### Targeting a specified mean nearest-neighbour distance in Pt3SnSe8 (C2/m) through control of biaxial strain in the (100) plane

The aim is to find the biaxial strain in the (100) plane at which the mean nearest-neighbour distance of Pt3SnSe8 (C2/m) reaches 2.5623 Å, within 0.0010 Å. This is determined by a series of PBE+D3(BJ) calculations in VASP 6.6.1. Calculations are available only at the following settings: -1, 0, +1 and +2 %.

A first calculation is made at 0 % and returns 2.5471 Å.

So far the value is too low. It is known that stretching a crystal usually moves its atoms apart. The search therefore moves to +2 %, and the result is 2.5627 Å. This is within the tolerance around the target, and no further runs are needed. The search required two runs in total.